Which of 13 crystals of two elements has a transverse speed of sound of 3.7 km/s, within 0.2 km/s? We calculate the transverse speed of sound with PET-OMAD-S in UPET, one candidate after another. Previous calculations already determine the mean nearest-neighbour distance for every candidate, which the table summarises.

```
candidate   structure  mean nearest-neighbour distance (Å)
CuAg3      Cu3Au type                               2.7901
InBi           P4/mmm                               3.4173
Sc2Se3           R-3c                               2.6559
SiGe9              Cm                               2.4322
NbMo           P4/nmm                               2.7435
ScAs        rock salt                               2.7060
GeO2             Pa-3                               1.9247
AgAu           P4/mmm                               2.8514
LaAu        CsCl type                               3.2284
RuS2             Pa-3                               2.2424
IrSb3            Im-3                               2.6219
GeTe        rock salt                               2.9493
Si7C             Amm2                               2.1358
```

For crystals of two elements, earlier results link a larger mean nearest-neighbour distance to a mostly lower transverse speed of sound, and the search relies on this link. Our first calculation, for Sc2Se3, gives a transverse speed of sound of 2.6 km/s. We continue with RuS2, whose mean nearest-neighbour distance is smaller at 2.2424 Å, because the last result is too low. This yields 4.3 km/s. From a linear estimate through the last two results, the target lies at a mean nearest-neighbour distance of about 2.3883 Å. The closest remaining crystal, SiGe9 (2.4322 Å), gives 2.8 km/s. After three runs, the search ends without a match. The results so far and the rule that guides the search place the wanted crystal at a mean nearest-neighbour distance between 2.2424 Å and 2.4322 Å, yet none of the untried candidates falls in this range. The closest result is that of RuS2, at 4.3 km/s.